## Searching among crystals that contain cadmium for a target basal-plane Drude plasma energy

Goal: find which of 11 crystals that contain cadmium has a basal-plane Drude plasma energy of 3.39 eV, within 0.20 eV. We calculate the basal-plane Drude plasma energy one candidate at a time with PBEsol in the unnamed plane-wave code. For a start, here is the volume per atom of each candidate from earlier calculations.

| candidate | structure | volume per atom (Å³) |
|---|---|---|
| SrCdSi | P-6m2 | 26.1 |
| TiCd | P4/nmm | 18.2 |
| CdAg2Au | P-3m1 | 17.4 |
| LuCdGe | P6_3mc | 20.4 |
| CdCuSi | P6_3/mmc | 16.4 |
| CdAg2 | R-3m | 17.6 |
| NaCdSi | P4/nmm | 22.5 |
| LiCd2P2 | I4/mmm | 20.4 |
| La2CdCu | P4/mmm | 25.7 |
| HfCd3 | I4/mmm | 20.4 |
| CdIrSi3 | I4mm | 16.2 |

Earlier results for crystals that contain cadmium show that those with a larger volume per atom mostly have a lower basal-plane Drude plasma energy, which helps pick the next candidate. First candidate: CdAg2, with a basal-plane Drude plasma energy of 7.90 eV. The last result is above the target, so the search moves to a larger volume per atom. La2CdCu, with 25.7 Å³, gives 4.25 eV. Too high, so we chose SrCdSi, with a larger volume per atom of 26.1 Å³. It gives 3.38 eV. This is the crystal we were looking for, found after three runs.